# Si (diamond): determination of the biaxial strain in the (110) plane required for a specified in-plane stress

We require the biaxial strain in the (110) plane that brings the in-plane stress of Si (diamond) to 1.552 GPa (tolerance 0.300 GPa). Runs were made with LAMMPS at the spline MEAM level. Runs are limited to -1.6, -0.8, +0.8 and +1.6 %, and no intermediate settings are available.

At +1.6 % the result is 3.061 GPa.

Because more stretching needs more tensile stress, a value that is too high points towards +0.8 %. That setting is run next and yields 1.506 GPa.

The value falls within tolerance, which concludes the search after two runs.